Which of 10 crystals of space group I-4m2 that contain antimony has a lattice parameter a of 4.4684 Å, within 0.0700 Å? The lattice parameter a is calculated with PBE in the unnamed code, one candidate at a time. The table lists the known mean atomic mass of each candidate.

| candidate | mean atomic mass (u) |
|---|---|
| GaIn4Sb5 | 114 |
| GaIn4Sb3As2 | 104 |
| Al3SbAs2 | 59 |
| PbSb2Te4 | 137 |
| Al5BiSb4 | 83 |
| MnCuSb | 80 |
| Tl5BiSb4 | 172 |
| GeBiSbSe4 | 103 |
| GeSb2Te2S2 | 91 |
| InSb | 118 |

In earlier results for crystals of space group I-4m2 that contain antimony, those with a higher mean atomic mass mostly have a larger lattice parameter a. The choice of candidate follows this trend.

1. For Al3SbAs2, the first candidate, the lattice parameter a comes out as 4.1718 Å.
2. A higher mean atomic mass should raise the result, so MnCuSb (80 u) follows and gives 4.3191 Å.
3. A straight line through the last two results puts the target at a mean atomic mass of about 101 u. Of the remaining candidates, GeBiSbSe4 comes nearest, at 103 u, and gives 5.8069 Å.
4. Drawing a straight line through the two latest points gives a mean atomic mass near 82 u, so Al5BiSb4 (83 u) is next. It gives 4.4337 Å.

With this result, the crystal sought is found after four runs.